Finding the pressure for a target density in WO3 (ReO3 type)

The task is to find the pressure that gives WO3 (ReO3 type) a density of 7.474 g/cm³. The result may differ from the target by 0.030 g/cm³. Each run uses PBEsol in VASP. Calculations are available only at 0, 5, 10 and 20 GPa.

The first setting tried is 10 GPa. The calculation gives 7.236 g/cm³.

The last value was too low. It is known that pressure raises the density. We therefore try 20 GPa. With this setting the result is 7.472 g/cm³. The result lies within the tolerance. The search took two runs in total.